The aim was to find the strain along [1-100] under uniaxial stress at which B (R-3m) attained a minimum direct gap of 2.41 eV within 0.01 eV. Calculations were performed with HSE06@PBE in GPAW 26.7.0. The crystal structures had been relaxed with r2SCAN before these calculations. Only the settings -0.75, 0, +0.75 and +1.5 % were available for the calculations.

The first run, at 0 %, gave 2.47 eV. The first value was too high. To find the direction of change, a run at +1.5 % was added, yielding 2.60 eV.

A linear estimate from the last two runs placed the target near −0.69 %. The run at −0.75 %, the closest available setting, yielded 2.41 eV. The target of 2.41 eV was thus met within the tolerance, and no further runs were made.